A crystal with a target volume per atom among crystals of space group P4_2/nmc

Among 8 crystals of space group P4_2/nmc, a crystal with a volume per atom of 20.910 Å³ is sought, with a tolerance of 0.500 Å³. Each candidate is calculated in turn, using PBE in SIESTA 5.4.2.

The candidates and their known mean atomic masses are listed below.

| candidate | mean atomic mass (u) |
|---|---|
| SnO2 | 50.2 |
| ZrS2 | 51.8 |
| ZrO2 | 41.1 |
| TiO2 | 26.6 |
| HfS2 | 80.9 |
| HfSe2 | 112.1 |
| HfO2 | 70.2 |
| ZrSe2 | 83.1 |

For crystals of space group P4_2/nmc, earlier results link mean atomic mass and volume per atom. Those with a higher mean atomic mass mostly have a larger volume per atom. This relation guides the choice.

SnO2 is calculated first. The result is 12.123 Å³. Since the result is too low, ZrSe2 is chosen next for its higher mean atomic mass of 83.1 u. It yields 24.639 Å³. A straight line through the last two points indicates a mean atomic mass of about 73.3 u, and HfO2, whose mean atomic mass of 70.2 u is the nearest among the rest, returns 11.383 Å³. A straight line through the last two results puts the target at a mean atomic mass of about 79.5 u. Of the crystals left, HfS2 comes nearest (80.9 u) and gives 20.511 Å³. With this result, the target of 20.910 Å³ is met within the tolerance. The crystal sought has thus been found.